We seek, among 11 films with (100) faces that contain oxygen, a crystal whose work function equals 5.85 eV to within 0.10 eV. Each candidate is computed in turn with r2SCAN in the unnamed plane-wave code.

For each candidate, the mean nearest-neighbour distance from earlier calculations is shown below.

| candidate | crystal structure | film | mean nearest-neighbour distance (Å) |
|---|---|---|---|
| Co3Pd2PtSO5(100) | – | 13 Å, S at the surface | 1.926 |
| MgZnO2(100) | Cmmm | 15.7 Å | 1.920 |
| Mg4NiO5(100) | C2/m | 12.8 Å | 2.006 |
| RuWO4(100) | Cmmm | 13.6 Å | 1.911 |
| ZrTi2O(100) | Cmmm | 7.0 Å | 2.138 |
| Sr2Ca2BiSbO(100) | I4mm | 7.1 Å | 2.737 |
| VO2(100) | Pnma | 9.3 Å | 1.811 |
| ThAgPO(100) | P4/nmm | 5.9 Å | 2.411 |
| Y2BiO2(100) | I4/mmm | 7.8 Å | 2.362 |
| Ba2Sr2P2O(100) | I4/mmm | 7.2 Å | 2.763 |
| Ba2CuO3(100) | Immm | 7.5 Å | 2.118 |

Among films with (100) faces that contain oxygen, a larger mean nearest-neighbour distance has mostly gone with a smaller work function in earlier results. The choice of candidates follows this trend.

1. The calculation for ThAgPO(100) comes first and returns 3.43 eV.
2. Next is VO2(100), whose mean nearest-neighbour distance of 1.811 Å is smaller. Its result is 5.90 eV.

Matching the target of 5.85 eV, this crystal is the one sought, found after two runs.